Let us ask at what biaxial strain in the (0001) plane the mean nearest-neighbour distance of AlGaIn2O6 (R3) equals 1.9907 Å, allowing a tolerance of 0.0010 Å. The answer comes from calculations with PBEsol, made in the unnamed plane-wave code. Calculations are available only at the following settings: 0, +0.8, +1.6 and +2.4 %.

The search starts at +2.4 %, where the calculation gives 1.9990 Å. The value so far is too high. Since stretching a crystal usually moves its atoms apart, the next setting lies on the side that corrects this, and it is +0.8 %. It gives 1.9834 Å. A linear estimate from the last two runs places the target near +1.55 %. We take the nearest available setting, +1.6 %, and obtain 1.9911 Å. The target of 1.9907 Å is thus met within the tolerance, and the search ends.